The maximum zone-centre phonon frequency without LO shift of 11 crystals of space group R-3 is to be calculated with PET-OMAD-S in UPET, one candidate at a time, until one meets 309.7 cm⁻¹ within 20.0 cm⁻¹. For each candidate, the mean atomic mass is already available, as shown in the following table.

```
candidate  mean atomic mass (u)
Mg6WSeO12                 30.03
NbAl10W                   45.55
ZrCu2WO6                  49.81
La2ZnNiS6                 59.43
MgTiO3                    24.03
MgGeS3                    38.62
SnPb6S7                  113.31
ZnPdF6                    35.72
Si                        28.09
MgGeO3                    28.99
Mo6SbTe8                 114.55
```

Among crystals of space group R-3, a higher mean atomic mass has mostly gone with a lower maximum zone-centre phonon frequency without LO shift in earlier results, which helped direct the search. The first candidate is ZrCu2WO6, whose maximum zone-centre phonon frequency without LO shift comes out as 790.2 cm⁻¹. The result is above the target, so SnPb6S7, with a higher mean atomic mass of 113.31 u, is calculated next and gives 205.7 cm⁻¹. With the result too low, the search moves to La2ZnNiS6, whose mean atomic mass of 59.43 u is lower, and obtains 321.0 cm⁻¹. With 321.0 cm⁻¹, La2ZnNiS6 meets the target of 309.7 cm⁻¹, and the search ends after three runs.